The question: at which biaxial strain in the (001) plane does the Fermi velocity of WSiGe (I4mm) reach 4.702 ×10⁵ m/s, within 0.009 ×10⁵ m/s? Calculations with PBE in the unnamed plane-wave code answer it. Runs are available only at -0.75, 0, +0.75 and +1.5 %.

We begin at 0 %. The result is 4.725 ×10⁵ m/s. This value is too high. One run does not show which way to go. So a second run is made at +0.75 %, and it gives 4.678 ×10⁵ m/s. The search ends without a match. Settings 0 % and +0.75 % sit next to each other. Their results enclose 4.702 ×10⁵ m/s. Neither is close enough. The best run is 0 %, giving 4.725 ×10⁵ m/s. A linear estimate places the target at about +0.37 %.